To find a crystal among 12 crystals of space group P4/nmm whose minimum optical phonon frequency equals 89 cm⁻¹ within 3 cm⁻¹, we calculated the minimum optical phonon frequency candidate by candidate using PBEsol in GPAW.

Values of the bulk modulus for all candidates are available from earlier calculations and are listed below.

| candidate | bulk modulus (GPa) |
|---|---|
| VRuN | 318.90 |
| RbKS | 18.27 |
| KNaSe | 20.80 |
| CsKS | 18.43 |
| KMgSb | 24.91 |
| CsCdP | 22.73 |
| CsCdSb | 19.34 |
| NaLiSe | 29.84 |
| KCdP | 33.37 |
| CsMgSb | 19.87 |
| NaLiTe | 25.05 |
| WSiAs | 186.29 |

Earlier results for crystals of space group P4/nmm link a higher bulk modulus to a higher minimum optical phonon frequency in most cases, and this tendency served as a guide in choosing among them. The initial calculation, for CsCdP, gives 58 cm⁻¹. This is below the target, so we turned to a crystal with a higher bulk modulus, namely WSiAs (186.29 GPa), which gives 115 cm⁻¹. The value exceeds the target, and we therefore selected KCdP, whose bulk modulus of 33.37 GPa is lower. Its calculation gives 90 cm⁻¹. This candidate is accordingly the crystal in question, which brought the search to an end.